## Matching a wanted ionisation energy within films that contain silicon

The aim here is to find, among 14 films that contain silicon, one with an ionisation energy of 6.03 eV to within 0.10 eV. Each candidate gets its own r2SCAN calculation in VASP 6.6.1, one after the other. All geometries come from an earlier relaxation with PBEsol. The table below collects the band gap of each candidate, taken from earlier calculations.

| candidate | crystal structure | film | band gap (eV) |
|---|---|---|---|
| Si3SeO5(110) | – | 11 Å, Se at the surface | 3.0 |
| NaAlSi(100) | P4/nmm | 8.2 Å | 0.2 |
| Si3N4(0001) | – | 7 Å, N at the surface | 2.4 |
| Si3F(111) | – | 9 Å, H-capped, F at the surface | 1.1 |
| Si3H(111) | – | 9 Å, H-capped, H at the surface | 1.3 |
| ZrSiO4(110) | F-43m | 5.8 Å | 1.6 |
| Si2N2O(110) | Cmc2_1 | 9.4 Å | 4.2 |
| SiGeO4(001) | P2_1/c | 9.4 Å | 3.3 |
| Si3GeSn2(010) | Imm2 | 8.3 Å, H-capped | 0.9 |
| Y2Si3N4O3(100) | P-42_1m | 3.8 Å | 3.1 |
| TiSiO4(001) | P2_1 | 4.8 Å | 1.2 |
| Si2Sn(010) | Imm2 | 18.4 Å, H-capped | 0.7 |
| Si2GeSnC2(010) | Cm | 3.4 Å | 1.6 |
| CaMgSi(010) | Pnma | 6.6 Å | 0.2 |

Earlier results for films that contain silicon show that those with a larger band gap mostly have a higher ionisation energy. We use this to guide the choice.

First up is Si3H(111), with an ionisation energy of 4.97 eV. To bring the value up to the target, we chose a crystal with a larger band gap, namely Si3N4(0001) at 2.4 eV. The result is 6.01 eV. This crystal meets the target of 6.03 eV, which completes the search.